The aim is to find which of 11 crystals that contain mercury has a formation energy of -0.1238 eV/atom, within 0.0100 eV/atom. The formation energy is calculated for one candidate at a time with PET-OMat-S+D3(BJ) in UPET 0.3.1. The mean atomic mass of each candidate is already known and is listed below.

| candidate | structure | mean atomic mass (u) |
|---|---|---|
| Hg5TeSe4 | I-4m2 | 144.6 |
| Hg4SeS3 | Pm | 122.2 |
| Cd4HgSe5 | Imm2 | 104.5 |
| HgSnS3 | R-3 | 83.1 |
| CdHg2Te3 | Imm2 | 149.4 |
| CdCu4HgSi2Se8 | Pm | 78.4 |
| MgCd6Hg5Te6S6 | P31m | 110.8 |
| Mn3HgSeS3 | Pm | 67.6 |
| Zn2HgSe2S | Imm2 | 86.9 |
| HgPb3Se4 | Pm | 142.3 |
| Hg3Te2Se | P3m1 | 156.0 |

Earlier results for crystals that contain mercury show that those with a higher mean atomic mass mostly have a higher formation energy. This was used to guide the choice.

Mn3HgSeS3 is calculated first. Its formation energy is -0.4805 eV/atom. The result is too low, so a crystal with a higher mean atomic mass is chosen next: HgPb3Se4, with 142.3 u. It gives -0.3149 eV/atom. Too low a value calls for a higher mean atomic mass. The next candidate, Hg3Te2Se with 156.0 u, gives -0.0980 eV/atom. From the last two results, a linear estimate gives roughly 154.4 u for the mean atomic mass. The candidate left that comes nearest is CdHg2Te3 (149.4 u). It gives -0.1703 eV/atom. Based on the results and the rule used to guide the search, the crystal sought should have a mean atomic mass between 149.4 u and 156.0 u. None of the remaining candidates falls within these limits, so the search was stopped. The nearest value came from Hg3Te2Se (-0.0980 eV/atom).